# ScTaPb2O6 (Amm2): mean nearest-neighbour distance controlled by biaxial strain in the (100) plane

At which biaxial strain in the (100) plane does ScTaPb2O6 (Amm2) attain a mean nearest-neighbour distance of 2.0541 Å, to within 0.0005 Å? This was determined from SevenNet-0+D3(BJ) calculations performed with SevenNet. Calculations are available only at the following settings: 0, +1.5, +3 and +4.5 %.

The first run, at 0 %, gives 2.0595 Å.

Since the initial calculation was performed at the extreme setting and already exceeded the target, the search could continue in one direction only. The setting +1.5 % was examined next and yielded 2.0573 Å.

A linear estimate from the last two results places the target near +3.7 %. At the closest available setting, +3 %, we obtain 2.0543 Å.

This lies within the tolerance of the target value, and the search therefore stops here.